We look for the thickness of a film with (110) faces at which Fe2Ni (I4/mmm) has a density of states near the Fermi level of 1.098 states/eV per atom, within 0.006 states/eV per atom. The runs use PBE in VASP 6.6.1. The calculations are restricted to the settings 3.5, 5.3, 7 and 8.8 Å.

A first calculation at 8.8 Å returns 1.019 states/eV per atom.

The first run, made at the end of the available range, gave too low a value. This leaves the settings on one side only. Of these, 5.3 Å is next, and it yields 1.134 states/eV per atom.

The target lies between the results at 5.3 Å and 8.8 Å, so the next run is at 7 Å, between the two. It gives 1.095 states/eV per atom.

The tolerance is met, so no further run is needed.

The following table gives all runs in chronological order.

| thickness (Å) | DOS within 0.2 eV of the Fermi level (states/eV per atom) |
|---|---|
| 8.8 | 1.019 |
| 5.3 | 1.134 |
| 7 | 1.095 |